### Search among crystals of three elements for a crystal with a prescribed Young's modulus

We sought which of 8 crystals of three elements has a Young's modulus of 276.7 GPa, within 9.0 GPa, calculating the Young's modulus one candidate at a time with r2SCAN in VASP 6.6.1. For each candidate, the table below gives the volume per atom obtained in earlier calculations.

\begin{tabular}{lrr}
\hline
candidate & structure & volume per atom (Å³) \\
\hline
Hf2SeN2 & P-3m1 & 14.9 \\
Sr2CuO3 & Immm & 14.5 \\
GaIn3N4 & Pm-3m & 12.0 \\
In4AsP3 & I-42m & 26.4 \\
GeSnO4 & F-43m & 24.7 \\
CaTa2O6 & Fm-3m & 13.6 \\
GaAlAs2 & P3m1 & 22.8 \\
TiGa3N4 & Pm-3m & 9.7 \\
\hline
\end{tabular}

For crystals of three elements, earlier results indicate that the Young's modulus is mostly lower where the volume per atom is larger. We use this to guide the choice.

The first candidate is Hf2SeN2, with a calculated Young's modulus of 229.6 GPa. Being too low, this led us to a candidate with a smaller volume per atom, namely GaIn3N4 (12.0 Å³), for which the calculation gives 282.4 GPa. Since this lies within the tolerance, this crystal is the one that was looked for, and two runs were needed in all.